The aim here is to find at which biaxial strain in the (001) plane the strain normal to the plane of ZnSnP2 (I-42d) comes to −2.0 %, within 0.2 %. I answer this with PBEsol calculations in VASP. Calculations can be carried out only at the following settings: -2, -1, +1 and +2 %.

The initial calculation at −1 % resulted in 1.0 %. Given that a crystal that is stretched in a plane usually gets thinner across it, and that the value so far was too high, the appropriate next setting was +2 %. At this setting I found −2.0 %. This is close enough to −2.0 % to fall within the tolerance, so no further runs were needed.